# Finding the right pressure for a chosen band gap in Mg2IBr3 (P3m1)

We look for the pressure that gives Mg2IBr3 (P3m1) a band gap of 3.065 eV, within 0.005 eV. Each run is a PBE+D3(BJ) calculation in VASP 6.6.1. Runs were possible at a fixed set of settings only. These were 0, 1, 2 and 3 GPa.

We start at 0 GPa. The result is 3.028 eV. The first run sat at one end of the range of settings, and its value was too low. That leaves only settings on one side. The next run uses 2 GPa. It gives 3.099 eV.

Fitting a straight line to the last two runs gives about 1.0 GPa. So the next run is at 1 GPa. It gives 3.063 eV. The value is within the tolerance. No further runs are needed.